This section follows a search for the biaxial strain in the (10-10) plane that brings the mean nearest-neighbour distance of AlGa2N3 (P6_3mc) to 1.909 Å, with a tolerance of 0.001 Å, based on PBEsol runs in VASP 6.6.1. Runs are available at -3, -2, -1 and 0 % and at no other settings, which means the setting in question can only be one of these.

A first calculation at −2 % yields 1.900 Å.

It is known that stretching a crystal usually moves its atoms apart. With the current value too low, this pointed the search toward −1 %, and the run there gave 1.909 Å.

The result is within the tolerance of the target, which concludes the search.